Search over biaxial strain in the (010) plane for a chosen density in TiTa2NbSi8 (C222)

Aim: find the biaxial strain in the (010) plane at which TiTa2NbSi8 (C222) has a density of 7.233 g/cm³, within 0.020 g/cm³. Calculations with PET-OMat-S in UPET. The calculations can be done at -3.6, -2.4, -1.2 and 0 % and at no other settings.

Starting at 0 %, the result is 6.888 g/cm³.

With the value too low, -1.2 % is taken next, since stretching a crystal usually lowers its density. Obtained: 7.009 g/cm³.

The last two runs, joined by a straight line, put the target near -3.4 %. At -3.6 %, the nearest setting, the result is 7.239 g/cm³.

The target was 7.233 g/cm³, and this result is within tolerance. Done.